**Target lattice parameter a for BaO (NiAs type): search over pressure**

This search targets a lattice parameter a of 3.5480 Å, within 0.0100 Å, for BaO (NiAs type), varying the pressure. All runs use rigid-ion Morse in LAMMPS. Runs can be performed at 0, 4, 8, 12 and 16 GPa, and at no other setting.

At 0 GPa, the first run yields 3.7725 Å. It is known that pressure usually shortens the lattice parameters. As the value was too high, the search moved to 4 GPa, and the result was 3.6793 Å.

The linear estimate from the last two runs is about 9.6 GPa. The run is made at 8 GPa, the nearest available setting, and gives 3.6049 Å. A linear estimate based on the last two runs points to about 11.1 GPa, and the nearest available setting, 12 GPa, yields 3.5413 Å. This lies within the tolerance of the target value, and the search ends here.